Strain along [1-100] under uniaxial stress as a route to a target transverse strain in Cd6Te4SeS (P3)

The strain along [1-100] under uniaxial stress is varied until the transverse strain of Cd6Te4SeS (P3) comes to 0.827 %, within 0.080 %. The runs use r2SCAN in VASP 6.6.1. A run can be set up at -2.4, -1.2, +1.2 and +2.4 %, but not at any other setting.

At +1.2 %, the first value is −0.419 %.

So far the result is too low. It is known that a crystal that is stretched in one direction usually shrinks across it. This points to −1.2 % as the next setting, which gives 0.403 %.

A straight line through the last two points crosses the target at about −2.4 %. Of the available settings, −2.4 % is nearest. It gives 0.804 %.

This is within the tolerance. The search is complete.